Crystals that contain ruthenium selected by density

Calculations with r2SCAN in the unnamed code, carried out for one candidate at a time, are used to find which of 9 crystals that contain ruthenium has a density of 5.574 g/cm³ within 0.200 g/cm³.

The table below lists the candidates together with their known mean atomic mass.

| candidate | structure | mean atomic mass (u) |
|---|---|---|
| TiRuO4 | Cmmm | 35.49 |
| IrRuO4 | Cmmm | 59.55 |
| IrRu2 | Immm | 131.45 |
| AlRu | WC type | 64.03 |
| Nb8Ru | I4/mmm | 93.81 |
| CoPd2RuSi8 | R-3m | 49.79 |
| CuRu3 | P-6m2 | 91.69 |
| NiPtRu2Si8 | R3m | 56.72 |
| Ca2TiRuO6 | I4/m | 32.51 |

Among crystals that contain ruthenium, a higher mean atomic mass has in earlier results mostly gone together with a higher density, and the selection follows this relation. IrRu2 is taken first and gives 15.879 g/cm³. This is too high, so a crystal with a lower mean atomic mass is taken next: Ca2TiRuO6, whose mean atomic mass is 32.51 u. It gives 4.779 g/cm³. The last two results, taken on a straight line, point to a mean atomic mass of about 39.60 u. The closest remaining crystal, TiRuO4 with 35.49 u, gives 5.570 g/cm³. With its result inside the tolerance, this crystal is the one sought, and no further candidates are examined.